Searching among crystals of space group R3 that contain oxygen for a given effective electron mass

Our goal is a crystal with an effective electron mass of 0.464 mₑ, within 0.080 mₑ, among 10 crystals of space group R3 that contain oxygen. With PBE in ABINIT, we calculate one candidate at a time until we find one.

The following table shows the minimum direct gap for each candidate, as obtained in earlier calculations.

```
candidate	minimum direct gap (eV)
AlGaIn2O6	2.04
Sn3PO4F3	4.00
Li2SnTeO6	1.79
Sc2GaInO6	3.10
Sc3AlO6	4.48
ScIn3O6	2.12
Mg2TiSiO6	3.47
Li2ZrTeO6	3.06
AlIn3O6	1.69
LiV2HO6	2.46
```

The choice of candidates is guided by earlier results for crystals of space group R3 that contain oxygen, in which a larger minimum direct gap mostly comes with a larger effective electron mass.

1. Our first choice is Sn3PO4F3. Its effective electron mass is 0.885 mₑ.
2. Too high. A crystal with a smaller minimum direct gap should bring us closer, so we try Mg2TiSiO6 with 3.47 eV, which gives 2.124 mₑ.
3. Contrary to the rule of thumb, Mg2TiSiO6 takes us further from the target. Clearly the minimum direct gap does not decide everything, and the search goes on. Since we are above the target, the next candidate should have a smaller minimum direct gap. We choose Li2SnTeO6, whose minimum direct gap is 1.79 eV, and get 0.479 mₑ.

This matches the target of 0.464 mₑ, so the search stops after three runs.